# Finding the biaxial strain in the (0001) plane that gives TiB2 (P6/mmm) a chosen product of resistivity and mean free path

The question now is at which biaxial strain in the (0001) plane the product of resistivity and mean free path of TiB2 (P6/mmm) reaches 22.4 ×10⁻¹⁶ Ω m², to within 0.1 ×10⁻¹⁶ Ω m². I answer it with PBE calculations in VASP. The runs I have available cover -1, 0, +1 and +2 % and nothing in between.

To start, I take 0 % and get 22.8 ×10⁻¹⁶ Ω m². The value is too high. With only one run I cannot yet tell in which direction to move, so I make a second run at +1 %, which gives 24.6 ×10⁻¹⁶ Ω m². That moved away from the target. The next run is therefore at -1 %, on the other side, and gives 22.1 ×10⁻¹⁶ Ω m². The target 22.4 ×10⁻¹⁶ Ω m² lies between the results for -1 % and 0 %, which are neighbouring settings, but neither is close enough. The nearer of the two is -1 %, with 22.1 ×10⁻¹⁶ Ω m². A straight line between them would reach the target at about -0.6 %.